Which of 13 films with (0001) faces has a net spin moment per atom of 1.936 μB, within 0.060 μB? To find out, the net spin moment per atom was calculated for one candidate after another with PBEsol in FLEUR MaX-R8.1. Prior to the calculations reported here, each structure was relaxed with PBE.

Values of the density of states near the Fermi level from earlier calculations are available for all the candidates and are listed in the table.

```
candidate     crystal structure                     film  DOS within 0.2 eV of the Fermi level (states/eV per atom)
PdPtRh(0001)                  –  14 Å, Pt at the surface                                                        2.0
Co3Ir2(0001)                  –  10 Å, Ir at the surface                                                        1.1
NiPtRh(0001)                  –  14 Å, Ni at the surface                                                        2.0
Co(0001)                      –  14 Å, Co at the surface                                                        0.9
Fe4Co(0001)                R-3m                   12.3 Å                                                        0.9
Co3Cu2(0001)                  –  10 Å, Cu at the surface                                                        0.9
FeCoPt(0001)                  –  12 Å, Pt at the surface                                                        0.8
FeCo2(0001)               P-3m1                   12.3 Å                                                        1.3
Co3Mo(0001)            P6_3/mmc                    8.2 Å                                                        1.2
FeCoPd(0001)                  –  12 Å, Pd at the surface                                                        0.8
Ni(0001)                    hcp                   12.3 Å                                                        2.1
NiPdRh(0001)                  –  14 Å, Ni at the surface                                                        2.0
Al2Co3(0001)                  –  10 Å, Al at the surface                                                        0.9
```

Earlier results for films with (0001) faces show that those with a higher density of states near the Fermi level mostly have a smaller net spin moment per atom, and this was used to guide the choice of candidates.

For the first candidate, Fe4Co(0001), the net spin moment per atom is 2.438 μB. Since the result is too high, I moved to FeCo2(0001), whose density of states near the Fermi level is higher at 1.3 states/eV per atom, and this gives 1.956 μB. FeCo2(0001) meets the target with 1.956 μB, so the search ended after two runs.